The question here is at which share of B replaced by Ga the lattice parameter c of BN (P-6m2) reaches 6.445 Å, to within 0.020 Å. We answer it with r2SCAN+rVV10 calculations in VASP. The set of possible runs is fixed: 0, 33.3, 66.7 and 83.3 %.

The first run, at 83.3 %, gives 5.995 Å. The first setting tried sits at the edge of the range, and the result was too low. Only settings on one side are left to try. 33.3 % comes next and yields 6.300 Å. On a straight line through the two most recent points, the target would be met at about 10 %. The closest available setting, 0 %, gives 6.449 Å. This meets the target of 6.445 Å within the tolerance, so no further runs are needed.

The table below lists every run described above, in the order they were carried out.

```
share replaced (%)  c (Å)
83.3                5.995
33.3                6.300
0                   6.449
```